Which thickness of a film with (11-20) faces gives Ga4SbAsP2 (R3m) an ionisation energy of 5.04 eV? We accept results within 0.02 eV. The calculations use VASP 6.6.1 with PBE. The available settings are 4.1, 6.1, 8.1 and 10.2 Å. Runs at any other setting are not possible.

Our first calculation is at 8.1 Å. It yields 4.96 eV. Too low. With only one point, the direction is unclear. A run at 4.1 Å gives 5.29 eV. Since the target falls between the results at 4.1 Å and 8.1 Å, we go to 6.1 Å. There we obtain 5.05 eV. This meets the target. The search is over after three runs.